Our goal is a formation energy of -2.535 eV/atom, within 0.100 eV/atom, among 10 crystals that contain aluminium. We compute the formation energy of one candidate after another with PBE in the unnamed plane-wave code. Previous calculations supply the mean nearest-neighbour distance for all candidates, which the table shows.

| candidate | structure | mean nearest-neighbour distance (Å) |
|---|---|---|
| AlIn3Sb4 | Cm | 2.78 |
| LaScAlBiO6 | R3 | 2.07 |
| Al3InO6 | R-3 | 1.91 |
| Mg5Al3 | Amm2 | 3.00 |
| ScAl2InN4 | P3m1 | 1.97 |
| Al5AsP4 | R3m | 2.39 |
| AlIn3P2N2 | Amm2 | 2.21 |
| AlIn5SbAs3PN | P1 | 2.39 |
| AlNi6Sn2 | P-62m | 2.46 |
| Al2Ga2AsP3 | R3m | 2.40 |

For crystals that contain aluminium, earlier results link a larger mean nearest-neighbour distance to a higher formation energy in most cases. We let this steer the search. Our first choice, Al5AsP4, yields -0.602 eV/atom. Too high. A smaller mean nearest-neighbour distance should help, so we try Al3InO6 (1.91 Å) and get -2.540 eV/atom. So this is the crystal we want. The search takes two runs in total.